Screening films with (11-20) faces for a wanted electron affinity

Which of 9 films with (11-20) faces has an electron affinity of 3.439 eV, within 0.080 eV? To answer this, candidates are calculated one after another with HSE06 in VASP 6.6.1. All structures used here had first been relaxed with PBE.

For each candidate, the band gap was already available from earlier calculations:

| candidate | crystal structure | film | band gap (eV) |
|---|---|---|---|
| AlGa2SbP2(11-20) | P3m1 | 4.1 Å | 2.510 |
| ZnHgSe2(11-20) | P3m1 | 8.5 Å | 1.993 |
| MgPbSeS(11-20) | R3m | 6.1 Å | 1.397 |
| ZnBe3Te2S2(11-20) | R3m | 7.7 Å | 3.012 |
| KCaCO3F(11-20) | P-6m2 | 5.2 Å | 5.395 |
| LaCuO2(11-20) | R-3m | 7.7 Å | 3.423 |
| Mg2GeSe3(11-20) | P-3m1 | 3.9 Å | 2.955 |
| MgCd2Te3(11-20) | P3m1 | 7.0 Å | 2.507 |
| ZnTe(11-20) | wurtzite | 10.9 Å | 2.691 |

The next candidate was chosen using a trend from earlier results for films with (11-20) faces: a larger band gap mostly goes with a smaller electron affinity.

1. Starting with KCaCO3F(11-20), the calculated electron affinity is 1.474 eV.
2. The result is below the target, so we choose a crystal with a smaller band gap, namely ZnBe3Te2S2(11-20) (3.012 eV). It gives 3.014 eV.
3. A straight line through the last two results suggests a band gap near 2.354 eV. Of those remaining, MgCd2Te3(11-20) (2.507 eV) is closest, and it gives 3.426 eV.

The search stopped here, since this crystal gives the required value within the tolerance.